### LaZn2Pt3 (Cmmm): finding the right strain along [010] under uniaxial stress for a target volume per atom

Take LaZn2Pt3 (Cmmm). Which strain along [010] under uniaxial stress gives it a volume per atom of 18.607 Å³, to within 0.006 Å³? We'll find out by running PBE in CP2K 2026.2. Runs are possible at -0.8, 0, +0.8 and +1.6 %. That's the full list.

The first run is at 0 %, and it gives 18.645 Å³. So far the value is too high. We know that stretching a crystal usually gives it more volume. So the next setting is -0.8 %. It gives 18.610 Å³. This one is within the tolerance. So we are finished. It took two runs.